At which biaxial strain in the (0001) plane does the band gap of ScIn3O6 (R3) come to 1.916 eV, within 0.010 eV? We settle this by calculations with PBE in VASP 6.6.1. Calculations are available only at the following settings: -0.8, 0, +0.8 and +1.6 %.

We begin at +1.6 % and obtain 1.842 eV. The opening run was placed at the edge of the range of settings. Its result fell short of the target, which leaves only the settings on one side to explore. Moving to 0 % gives 1.992 eV. Following a straight line through the previous two results leads to about +0.81 %, so the next run is at +0.8 %. It gives 1.921 eV. The result lies within the tolerance of the target value, so no further runs are needed.